I searched 10 crystals of four elements for a volume per atom of 18.14 Å³, with a tolerance of 0.50 Å³, calculating one candidate at a time with r2SCAN+rVV10 in VASP.

Here are the candidates with their known mean atomic mass:

\begin{tabular}{lr}
\hline
candidate & mean atomic mass (u) \\
\hline
ScGe2BiS5 (R3m) & 62.2 \\
ZrMoTeSe3 (P3m1) & 91.9 \\
SnBiSbS4 (R3m) & 82.5 \\
NbWMoS6 (Cm) & 62.8 \\
AlGaSbAs (Pmm2) & 73.3 \\
TaW2MoS8 (Pmm2) & 75.1 \\
Nb2Cr2CN (P4mm) & 52.6 \\
PtSn3SeS7 (P3m1) & 71.2 \\
Sn4TeSe3S4 (Pm) & 80.6 \\
Ta2Si4GeC5 (P3m1) & 50.6 \\
\hline
\end{tabular}

For crystals of four elements, earlier results show that those with a higher mean atomic mass mostly have a larger volume per atom, so I used that to guide the choice. I started with ZrMoTeSe3, which gives 24.13 Å³. With the value too high, the next candidate is TaW2MoS8, with a lower mean atomic mass (75.1 u). It yields 18.40 Å³. This crystal is the one I was searching for.